At which biaxial strain in the (001) plane does the in-plane stress of CaTiO3 (I4/mcm) reach 3.38 GPa, within 0.80 GPa? To answer this I ran calculations with r2SCAN in VASP. Runs are possible only at the following settings: -2.4, -1.2, +1.2 and +2.4 %.

At -2.4 %, the first calculation gave -8.73 GPa. With the result too low, I relied on the fact that more stretching needs more tensile stress. That points towards -1.2 %, which gave -4.16 GPa. The last two runs, joined by a straight line, suggest about +0.8 %. At +1.2 %, the nearest setting available, the result was 3.81 GPa. With this result the target is met within the tolerance, after three runs.